This part records a search among 8 crystals of space group I-42m for a band gap of 0.810 eV, within 0.060 eV. Each candidate was calculated on its own with LDA in Quantum ESPRESSO. The structures used here had already been relaxed with PBEsol. Each candidate is listed below with its mean atomic mass, known in advance.

| candidate | mean atomic mass (u) |
|---|---|
| NaAg2PS4 | 49.7 |
| Li2CdSiS4 | 35.3 |
| KAg2PS4 | 51.8 |
| InCd2CuS4 | 66.4 |
| LiAg2PS4 | 47.7 |
| Al2GaBN4 | 23.8 |
| RbAg2PS4 | 57.6 |
| CsAg2PS4 | 63.5 |

I chose candidates using a trend from earlier results for crystals of space group I-42m. Within this group, a higher mean atomic mass is mostly accompanied by a smaller band gap. I calculated KAg2PS4 first. The result was 1.064 eV. That is too high, so I moved to a crystal with a higher mean atomic mass: CsAg2PS4, at 63.5 u. It gave 1.024 eV. Since the result was too high, the next candidate needed a higher mean atomic mass. I chose InCd2CuS4, with 66.4 u, and got 0.174 eV. After three runs, I stopped the search without a match. Judging from the results so far and the rule that guided the search, the wanted crystal should have a mean atomic mass between 63.5 u and 66.4 u, but none of the untried candidates lies in that range. The closest result was that of CsAg2PS4, at 1.024 eV.